# Sc5In2N7 (I4/mmm): adjusting biaxial strain in the (001) plane to reach a required volume per atom

Problem: determine the biaxial strain in the (001) plane that gives Sc5In2N7 (I4/mmm) a volume per atom of 11.87 Å³ ± 0.02 Å³. Method: PET-OMat-S, as run in UPET 0.3.1. The setting can take only the values -2.25, -1.5, -0.75 and 0 %, and each run uses one of these.

A first calculation at 0 % gives 11.99 Å³. Result so far: too high. Physical basis for the next step: stretching a crystal usually gives it more volume. Next setting: -0.75 %, giving 11.87 Å³. The target is reached within the tolerance after two runs, and the search ends here.